The question is which of 14 crystals of space group Amm2 has a shear modulus of 27.89 GPa, within 5.00 GPa. The shear modulus is calculated with PBEsol in VASP, one candidate at a time.

For reference, the table gives the mean nearest-neighbour distance of all candidates. The numbers are from earlier calculations.

| candidate | mean nearest-neighbour distance (Å) |
|---|---|
| IrWO5 | 1.893 |
| Nb2WCN2 | 2.192 |
| B4SbP3 | 1.987 |
| Ba2TiSnO6 | 2.125 |
| SrCa3Zn2N4 | 2.056 |
| ZnBe3O4 | 1.660 |
| BaSn2PbO6 | 2.170 |
| HfPN3 | 1.729 |
| Ga2In2AsP3 | 2.430 |
| AlGaIn2Sb3As | 2.631 |
| K2PtI3Br | 2.783 |
| Mg4GaInAg2S8 | 2.399 |
| HgPb3Te3Se | 2.900 |
| MgZn2CdS4 | 2.361 |

Among crystals of space group Amm2, a larger mean nearest-neighbour distance usually goes with a lower shear modulus. The search uses this to pick the next candidate.

The first candidate is K2PtI3Br. Its shear modulus comes out as 5.61 GPa. The last result is too low. A smaller mean nearest-neighbour distance should help, so Ga2In2AsP3 (2.430 Å) is calculated. It gives 38.38 GPa. The linear estimate for the mean nearest-neighbour distance is about 2.543 Å. Of the remaining crystals, AlGaIn2Sb3As is closest, at 2.631 Å. The value is 25.28 GPa. This crystal meets the target. No further candidates were checked.